### Finding the biaxial strain in the (0001) plane at which Ni4Si3Ge (R3) reaches a target mean nearest-neighbour distance

For Ni4Si3Ge (R3), which biaxial strain in the (0001) plane brings the mean nearest-neighbour distance to 2.374 Å? We accept a result within 0.001 Å. Calculations are done with PBEsol, using GPAW. The available settings are -2.4, -1.2, 0, +1.2 and +2.4 %. No other values can be run.

The first run is at 0 %. It gives 2.365 Å. We try +1.2 % next, because the value is too low and stretching a crystal usually moves its atoms apart. The run gives 2.371 Å. Right direction, too short a step. Next run: +2.4 %. Result: 2.374 Å. This is within the tolerance. The search ends after three runs.